Worked problem: a target shear modulus among crystals of three elements

Sought is a crystal among 10 crystals of three elements whose shear modulus lies within 3.00 GPa of 75.34 GPa. Calculations use MACE-MPA-0 in MACE, one candidate after another. The mean nearest-neighbour distance of each candidate is known from earlier calculations:

| candidate | structure | mean nearest-neighbour distance (Å) |
|---|---|---|
| Co3IrSi4 | Pm | 2.30 |
| Fe2PtSi | F-43m | 2.56 |
| InAlSb2 | P3m1 | 2.73 |
| NaGdGa6 | P4/mmm | 2.99 |
| Os4GeSn3 | R3 | 2.54 |
| TaVO4 | P2_1 | 2.03 |
| Ga2FeTe4 | P-42m | 2.64 |
| ReMoB2 | I-4m2 | 2.09 |
| NiIrSi2 | Pmn2_1 | 2.36 |
| Li2LaCd | Heusler | 3.12 |

For crystals of three elements, earlier results suggest that a larger mean nearest-neighbour distance mostly comes with a lower shear modulus. The candidates are picked with this in mind.

The first candidate is ReMoB2, with a shear modulus of 162.64 GPa. Since the value is too high, the search moves to a larger mean nearest-neighbour distance. The choice is Ga2FeTe4 (2.64 Å), which gives 17.83 GPa. Next comes NiIrSi2, whose mean nearest-neighbour distance of 2.36 Å is nearest to 2.42 Å, where a straight line through the last two results reaches the target. It gives 86.69 GPa. The result lies above the target, so Os4GeSn3, whose mean nearest-neighbour distance is larger at 2.54 Å, is tried. It gives 75.73 GPa. Here the crystal meets the target of 75.34 GPa, and no further candidates need checking.